### Finding the biaxial strain in the (001) plane that gives Se (Pm-3m) a chosen volume per atom

For Se (Pm-3m), the biaxial strain in the (001) plane is sought at which the volume per atom comes to 21.95 Å³ (within 0.06 Å³). The runs use PBEsol in Quantum ESPRESSO. Only the settings 0, +1.2, +2.4 and +3.6 % are available for runs.

The first run, at 0 %, gives 21.51 Å³. So far the value is too low, and stretching a crystal usually gives it more volume. Hence the next run uses +2.4 %. Result: 22.30 Å³. By a straight line through the last two points, the target lies at about +1.3 %. +1.2 % is nearest and gives 21.93 Å³. That is within the tolerance. The search stops here, after three runs.